### Candidates from crystals of space group R3c with a required mean nearest-neighbour distance

This search goes through 15 crystals of space group R3c to find one with a mean nearest-neighbour distance of 2.0027 Å within 0.0200 Å. The calculations use vdW-DF-cx in SIESTA, one crystal at a time. Each candidate's mean atomic mass, which is known beforehand, is given below.

| candidate | mean atomic mass (u) |
|---|---|
| LiTaS3 | 56.81 |
| Ag3AsS3 | 70.67 |
| CrRuO3 | 40.21 |
| LiNbO3 | 29.57 |
| Cu3AsS3 | 51.68 |
| RuSbO3 | 54.17 |
| CrCoO3 | 31.79 |
| Na3AsS3 | 34.30 |
| NaNbO3 | 32.78 |
| TaAgS3 | 77.00 |
| KTaS3 | 63.25 |
| CrFeO3 | 31.17 |
| NaTaS3 | 60.02 |
| CsPbF3 | 79.42 |
| VCrO3 | 30.19 |

For crystals of space group R3c, previous results indicate that the mean nearest-neighbour distance is mostly larger where the mean atomic mass is higher. This trend is used to choose candidates.

1. For VCrO3, the first crystal calculated, the result is 1.9637 Å.
2. That is below the target, so we choose NaNbO3, whose mean atomic mass of 32.78 u is higher. It gives 2.0155 Å.

Since this is within the tolerance of the target, no further crystals need to be examined.